## Tuning the mean nearest-neighbour distance of Si6Ge5Sn5 (Cm) by biaxial strain in the (001) plane

For Si6Ge5Sn5 (Cm), the biaxial strain in the (001) plane is adjusted until the mean nearest-neighbour distance comes to 2.4977 Å, within 0.0010 Å. The mean nearest-neighbour distance is calculated with PBEsol in GPAW. Runs are available only at 0, +0.75, +1.5 and +2.25 %.

The search starts at +1.5 %. The result is 2.4919 Å. So far the result is too low. Because stretching a crystal usually moves its atoms apart, the search moved to +2.25 %. That run gave 2.4983 Å. The search finished after two runs. The last result is within the tolerance.